For GaB2PN2 (P3m1), the question was at which pressure its minimum direct gap would equal 0.78 eV, to within 0.01 eV. Runs with PBEsol in VASP were made to answer it. Runs were possible at 0, 4, 8, 12 and 16 GPa and at no intermediate or further settings.

At 0 GPa, the first run gave 0.69 eV. At the outermost setting the value was too low. This left the settings on one side only, and of these 8 GPa was taken next. It gave 0.78 eV. Since this fell within the tolerance, the search stopped after two runs.